Calculations with PBE+rVV10L in VASP 6.6.1, made one candidate at a time, are used to find which of 13 crystals that contain molybdenum reaches a volume per atom of 19.399 Å³, within 0.300 Å³. Each candidate comes with a known mean atomic mass, listed here:

```
candidate    structure  mean atomic mass (u)
TiMoSe4           Imma                  76.6
HfMoSe4         P4/mmm                  98.4
MoP            WC type                  63.5
TaWMoP3            P-6                  92.3
MoSeS              R3m                  69.0
TaNbMoP3           P-6                  77.1
MoSeS            P-3m1                  69.0
Cd2WMoO8            P2                  52.7
TaWMo2Si8         Cmm2                  65.1
ZrMo2      cubic Laves                  94.4
MoS2          P6_3/mmc                  53.4
WMoS4            P-6m2                  68.0
WMoTe2S2          P3m1                  99.9
```

Earlier results for crystals that contain molybdenum show that those with a higher mean atomic mass mostly have a larger volume per atom as well, which helps to guide the choice.

1. The search opens with TiMoSe4, and the result is 20.785 Å³.
2. That is too high, so the next candidate should have a lower mean atomic mass: MoSeS (R3m), with 69.0 u. It gives 19.380 Å³.

This is the crystal being sought, so the search ends here.